Calculations with PET-OMat-S+D3(BJ) in UPET are performed on one candidate at a time to find which of 9 crystals that contain selenium has a shear modulus of 20.8 GPa, within 0.7 GPa. Values of the formation energy are available from earlier calculations for all candidates and are collected in the table below.

\begin{tabular}{lr}
\hline
candidate & formation energy (eV/atom) \\
\hline
Al3Ga5Se8 (P3m1) & -0.596 \\
W4TeSe6S (Cm) & -0.534 \\
Zr2Sn3Se5S5 (P3m1) & -0.884 \\
GaSb3Te5Se (Pm) & -0.172 \\
AlGa3Te2Se2 (Cm) & -0.424 \\
Zn4Te3Se (P-43m) & -0.441 \\
Ca2Mg4Se3S3 (P2/m) & -1.665 \\
Ga4TeSe2S (P2/m) & -0.510 \\
SrMgSe2 (R-3m) & -1.658 \\
\hline
\end{tabular}

The choice of candidates was guided by earlier results for crystals that contain selenium, according to which those with a higher formation energy mostly show a lower shear modulus. The search is begun with Ca2Mg4Se3S3, giving 46.0 GPa. To lower the result, a crystal with a higher formation energy is selected: Zn4Te3Se (-0.441 eV/atom). Its calculation yields 21.2 GPa. This crystal is therefore the one that was sought, and the search was concluded after two runs.